# Which of the crystals of four elements has the band gap we want?

Calculations with LDA in Quantum ESPRESSO 7.5 are made one candidate at a time, to find which of 10 crystals of four elements has a band gap of 3.070 eV, within 0.100 eV. These values rest on structures that had already been relaxed with a different method, PBEsol.

The table below lists the mean atomic mass of each candidate, known beforehand.

| candidate | mean atomic mass (u) |
|---|---|
| CsPbIBr2 (P4/mmm) | 125.36 |
| NaLiV2O6 (C2/c) | 22.78 |
| Sr3Ru2Br2O5 (I4/mmm) | 58.73 |
| GaInCu2S4 (I-4) | 54.98 |
| Al8Co3Cu3Pt2 (Pmm2) | 60.84 |
| Na2CdSiS4 (I-42m) | 39.34 |
| LaScAl2O6 (P-3m1) | 33.38 |
| Ga4InSb3As2 (I-4m2) | 90.88 |
| ZrNb2RuN4 (P-6m2) | 54.27 |
| Al3BSb2As2 (Pmm2) | 60.64 |

A useful pattern holds for crystals of four elements in earlier results: a higher mean atomic mass mostly comes with a smaller band gap.

To begin, CsPbIBr2 is calculated. Its band gap is 1.222 eV. Below the target, then. Next in line is Ga4InSb3As2, chosen for its lower mean atomic mass of 90.88 u, and it gives 0.000 eV. With Ga4InSb3As2, the value drifts away from the target despite the rule of thumb. So mean atomic mass is only part of the picture, and the search carries on. To bring the value up, a crystal with a lower mean atomic mass is chosen: NaLiV2O6, at 22.78 u. It gives 3.061 eV. That matches the target of 3.070 eV, so this crystal is the one sought.